Which of these 13 crystals of space group I4/mmm has a shear modulus of 178.8 GPa, to within 5.0 GPa? We work through them one at a time with r2SCAN in the unnamed code.

For each candidate, the volume per atom is known from earlier calculations and is given in the following table.

<table>
<tr><th>candidate</th><th>volume per atom (Å³)</th></tr>
<tr><td>HfTi2N3</td><td>10.338</td></tr>
<tr><td>SrCu2S2</td><td>17.804</td></tr>
<tr><td>TaW2</td><td>16.486</td></tr>
<tr><td>Pt5Rh3</td><td>14.696</td></tr>
<tr><td>TaGa3</td><td>15.554</td></tr>
<tr><td>Nb2W2C3</td><td>11.979</td></tr>
<tr><td>TaMo2</td><td>16.318</td></tr>
<tr><td>Cu2PtRh</td><td>13.118</td></tr>
<tr><td>V7Cu</td><td>13.044</td></tr>
<tr><td>Al2NiPt5</td><td>14.212</td></tr>
<tr><td>Nb3CN2</td><td>10.968</td></tr>
<tr><td>YSc2InN4</td><td>12.595</td></tr>
<tr><td>Zr2N2O</td><td>17.797</td></tr>
</table>

Earlier results for crystals of space group I4/mmm show that those with a larger volume per atom mostly have a lower shear modulus. We use this to guide the choice among the candidates.

1. We start with TaGa3, which gives 90.9 GPa.
2. That is too low, so next we take a crystal with a smaller volume per atom: Nb2W2C3, whose volume per atom is 11.979 Å³. It gives 167.3 GPa.
3. A linear estimate from the last two results points to a volume per atom of about 11.441 Å³. The closest remaining candidate is Nb3CN2, at 10.968 Å³. It gives 167.2 GPa.
4. The result for Nb3CN2 moved away from the target, against the rule of thumb, so the volume per atom is not all that counts. We carry on with the search. Since we fell short, we look for a smaller volume per atom. HfTi2N3, at 10.338 Å³, gives 180.7 GPa.

That is within the tolerance, so this is the crystal we were looking for.